At which biaxial strain in the (0001) plane does the band gap of GaAlN2 (P3m1) reach 2.880 eV, within 0.006 eV? We answer this with calculations using PBE in GPAW 26.7.0. Before these calculations, the crystal structures had been relaxed with a different method, PBEsol. Runs are available at -2, -1, 0, +1 and +2 % and at no other settings.

Starting at 0 %, the calculation returns 2.849 eV. Since the value is too low and one run gives no direction, we probe at +1 %. This gives 2.800 eV.

A linear estimate from the last two runs points to about -0.6 %. The nearest setting available is -1 %, and there the result is 2.882 eV. That result is close enough to 2.880 eV, and we can stop.